Here we want to know what biaxial strain in the (001) plane brings the mean nearest-neighbour distance of HfTiPb2O6 (Fm-3m) to 2.127 Å, within a tolerance of 0.001 Å. Each step is a calculation with LDA using Quantum ESPRESSO. Before you choose, check which settings are available. The calculations exist only for -1, 0, +1 and +2 %.

Our first try is at -1 %, and it gives 2.108 Å.

So far the value is too low. Since stretching a crystal usually moves its atoms apart, the next setting should lie on the side this points to, so we try +1 %. It gives 2.127 Å.

We are now within the tolerance, which ends the search after two runs.